The search covers 13 crystals that contain antimony, with a target effective electron mass of 0.268 mₑ and a tolerance of 0.010 mₑ. The effective electron mass of one candidate at a time is calculated with r2SCAN in VASP.

Previously calculated values of band gap are as follows.

```
candidate         structure  band gap (eV)
Ga4Sb2AsP             P-42m          0.366
Pb2Sb2Te3S2              Cm          0.319
Y3Au3Sb4              I-43d          0.788
B4SbAsP2               Pmm2          0.813
Al5GaSbAs3P2             Cm          1.225
Al2GaInSb4               P1          0.717
TiIrSb         half-Heusler          1.088
Al2GaIn5Sb2P6          Fmm2          0.733
Al3Ga2Sb4P              R3m          0.371
Al2GaSbP2              Imm2          1.076
Al4SbAs2P              Pmm2          1.003
Ga2BSbAs2              P3m1          0.990
Al5GaSb2As4              Cm          1.353
```

Among crystals that contain antimony, those with a larger band gap have mostly had a larger effective electron mass in earlier results, and the search uses this as a guide. For Al5GaSbAs3P2, the first candidate, the effective electron mass comes out as 0.332 mₑ. This is above the target, so the next candidate has a smaller band gap: TiIrSb, with a band gap of 1.088 eV. It gives 0.655 mₑ. With TiIrSb, the result moved away from the target instead of toward it. The band gap evidently does not account for everything, and the search continues. Since the value exceeds the target, a crystal with a smaller band gap is chosen next. This is Pb2Sb2Te3S2, at 0.319 eV, which gives 0.268 mₑ. The result agrees with the target of 0.268 mₑ within the tolerance. The search ends with this crystal.